This report covers a search for the pressure that gives GaBSbN (R3m) a lattice parameter c of 17.14 Å within 0.03 Å, based on PBE calculations in SIESTA 5.4.2. The search is confined to 0, 3, 6, 9 and 12 GPa, since runs are possible at these settings only.

The first run, at 6 GPa, gives 17.26 Å. Status: the value is too high. It is known that pressure usually shortens the lattice parameters. Setting 9 GPa lies on the side this indicates, and its result is 17.14 Å. That meets the target of 17.14 Å within the set tolerance, so no further runs are needed.